**Setting the minimum direct gap of GeSnSeS (Pm) through the biaxial strain in the (001) plane**

The question is at which biaxial strain in the (001) plane the minimum direct gap of GeSnSeS (Pm) reaches 0.676 eV, within 0.030 eV. It is answered by calculations with rev-vdW-DF2 in Quantum ESPRESSO. At settings other than -2, -1, 0, +1 and +2 %, no runs could be done.

The search begins at 0 %, where the result is 0.870 eV. The result exceeds the target, and one run alone does not show which way the setting should change. A second run at -2 % gives 0.470 eV. By a linear estimate based on the last two runs, the target lies at about -1.0 %. The next run is therefore at -1 %, with the result 0.659 eV. This lies within the tolerance, and the search ends after three runs.